For NbC (rock salt) we search for the pressure that gives a phonon-limited resistivity at 300 K of 17.56 μΩ cm within 0.09 μΩ cm. Each run is a PBEsol calculation in the unnamed code. Runs are possible only at 0, 1.5, 3 and 6 GPa.

Our first setting is 0 GPa. It gives 18.01 μΩ cm. The first run sat at one end of the available range and came out too high, so only settings on one side remain. The next run uses 1.5 GPa and gives 17.51 μΩ cm. The result lies within the tolerance, and we stop the search at this point.